Among 17 films with (10-10) faces, one is sought whose maximum atomic spin moment equals 0.948 μB, to within 0.100 μB. Candidates are calculated one after another with PBE, using GPAW. The densities of states near the Fermi level of the candidates are known from previous calculations and are given below.

```
candidate            crystal structure                     film  DOS within 0.2 eV of the Fermi level (states/eV per atom)
Cr3Ge3Te4S2(10-10)                   –   11 Å, S at the surface                                                        0.4
NiPt(10-10)                       R-3m                    5.5 Å                                                        1.6
CoCu(10-10)                      P-3m1                    4.4 Å                                                        0.9
MnNiTe2(10-10)                   P-3m1                    3.5 Å                                                        0.7
TiCrS2(10-10)                    P-3m1                    5.9 Å                                                        0.4
Fe3Si2Ge(10-10)                      –   7 Å, Ge at the surface                                                        0.9
Co2Rh(10-10)                 CdI2 type                    9.0 Å                                                        1.3
CrSb(10-10)                  NiAs type                    3.5 Å                                                        1.0
FeNi(10-10)                       R-3m                    3.6 Å                                                        1.2
FeGe(10-10)                     P6/mmm                    5.7 Å                                                        0.6
Mn3Zn3Te4Se2(10-10)                  –  11 Å, Se at the surface                                                        0.3
Ta4V2C3(10-10)                       –    8 Å, V at the surface                                                        0.7
FeSe(10-10)                  NiAs type                    9.9 Å                                                        1.1
CoRh(10-10)                  NiAs type                    6.9 Å                                                        1.4
VP(10-10)                    NiAs type                    8.1 Å                                                        0.8
FeBC(10-10)                     P6_3mc                    9.4 Å                                                        0.5
CoAg(10-10)                       R-3m                    6.3 Å                                                        1.1
```

In films with (10-10) faces, a higher density of states near the Fermi level has usually been associated with a smaller maximum atomic spin moment. This observation, limited to films with (10-10) faces, guides the order in which candidates are examined. The search begins with Mn3Zn3Te4Se2(10-10), for which the calculation gives 4.157 μB. Because this value is above the target, the next calculation concerns NiPt(10-10), whose density of states near the Fermi level is higher, at 1.6 states/eV per atom. It returns 0.956 μB. With 0.956 μB, NiPt(10-10) satisfies the target of 0.948 μB, after two runs.